# The lattice parameter b of YScAl2N4 (Cmmm) as a function of pressure

The search concerns YScAl2N4 (Cmmm) and asks which pressure brings its lattice parameter b to 8.88 Å, within 0.01 Å. The answer is obtained from PBE calculations in VASP 6.6.1. Calculations are available only at 0, 4, 8, 12 and 16 GPa.

The first run, at 0 GPa, gives 8.94 Å.

The value obtained so far is too high. Since pressure usually shortens the lattice parameters, the next setting is 4 GPa, which gives 8.88 Å.

The result meets the target of 8.88 Å within the tolerance, so the search stops after two runs.